At which strain along [1-100] under uniaxial stress does the band gap of WMoSe2S2 (P-6m2) reach 0.68 eV, within 0.01 eV? We answer this with LDA calculations in SIESTA 5.4.2. We can run the calculations only at -1, -0.5, 0, +0.5 and +1 %.

Starting at 0 %, we obtain 0.60 eV. The value is too low. With only one run we cannot tell the direction, so a second run at −0.5 % follows and gives 0.64 eV.

The linear estimate from the last two runs points to about −1.00 %, so we run the nearest setting, −1 %, and get 0.68 eV. That is close enough to the target of 0.68 eV, and the search ends.